At which share of S replaced by Se does the lattice parameter a of Li2S (antifluorite) come to 5.86 Å, within 0.01 Å? This question is answered here with WC calculations in SIESTA. Only the settings 0, 25, 50, 75 and 100 % were available for the runs.

Starting at 0 %, the calculation returns 5.72 Å. A value below the target was obtained in the first run, which used a setting at one end of the range. The search is therefore continued on the one remaining side, with 50 %. The result is 5.86 Å. That is within the tolerance, so this run concluded the search.